## Biaxial strain in the (010) plane and the mean nearest-neighbour distance of Ta2Nb2SbAs4P3 (Cm)

Calculations with PBEsol in VASP are used to locate the biaxial strain in the (010) plane at which the mean nearest-neighbour distance of Ta2Nb2SbAs4P3 (Cm) equals 2.561 Å to within 0.001 Å. Runs are available only at -1.5, -1, -0.5 and 0 %.

We begin at 0 % and obtain 2.569 Å.

Because stretching a crystal usually moves its atoms apart, a value that is too high calls for a move toward −0.5 %. That run gives 2.561 Å.

The result matches the target of 2.561 Å within the tolerance, so the search stops after two runs.